Setting the volume per atom of Nb4AsP3 (Cm) through the biaxial strain in the (100) plane

The goal is a volume per atom of 16.238 Å³ for Nb4AsP3 (Cm), within 0.020 Å³. We look for the biaxial strain in the (100) plane that gives it. The runs use PET-MAD-S 1.6 in UPET 0.3.1. There are runs at -0.8, 0, +0.8 and +1.6 %. Those are the only settings we can use.

At 0 %, the first run gives 16.368 Å³.

The value came out too high. What we know is that stretching a crystal usually gives it more volume. So −0.8 % is the sensible next step. It gives 16.239 Å³.

That result falls inside the tolerance. The search ends here, with two runs in total.